This part searches for a value of the share of Pb replaced by Ge that brings the transverse speed of sound of PbSe (rock salt) to 1.82 km/s. Results within 0.05 km/s count as a match. The method is PBE, and the program is GPAW. We were limited to runs at 0, 25, 50, 75 and 100 %.

A first run is made at 25 %. It gives 1.98 km/s. The result is above the target. With only one run, the direction is not yet known. A second run at 0 % gives 1.84 km/s. This is within the tolerance. The search is complete.